Finding a wanted work function among films that contain mercury

I have 11 films that contain mercury to choose from and want one with a work function of 2.8 eV, within 0.1 eV. The work function is calculated with PBE in the unnamed code, candidate by candidate.

The following table lists the mean nearest-neighbour distance for every candidate, as known from earlier calculations.

```
candidate          crystal structure                    film  mean nearest-neighbour distance (Å)
ZnHgPd2(101)                       –  9 Å, Hg at the surface                               2.6422
Sr3Hg2(100)                   P4/mbm                  13.7 Å                               3.3781
NaHg2(10-11)                  P6/mmm                  10.7 Å                               3.0903
FeHgPt2(110)                  P4/mmm                   6.1 Å                               2.6735
TiCo2Hg(110)                 Heusler                   4.3 Å                               2.3257
GaHg2PtPb2(11-20)               R-3m                   7.1 Å                               2.8267
Ba4CdHgSn2(10-10)               R-3m                   5.2 Å                               3.4281
Ti2AlHg(110)                       –  8 Å, Hg at the surface                               2.8247
SrAg2Hg(001)                    Cmcm                   7.5 Å                               2.9375
MgHgS2(110)                   P4/mmm                   8.1 Å                               2.6443
Au9HgSn2(100)                     C2                  13.1 Å                               2.8266
```

Among films that contain mercury, a larger mean nearest-neighbour distance mostly goes with a smaller work function, as earlier results show. This tells me which candidate to try. My first calculation is for Au9HgSn2(100), and it gives 4.6 eV. Since the value is too high, I choose a crystal with a larger mean nearest-neighbour distance, namely Ba4CdHgSn2(10-10) at 3.4281 Å. Its result is 2.3 eV. A straight line through the last two results puts the target at a mean nearest-neighbour distance of about 3.2973 Å. Of the crystals left, Sr3Hg2(100) comes nearest, with 3.3781 Å, and it gives 2.8 eV. This crystal meets the requirement, so no further candidates need to be checked.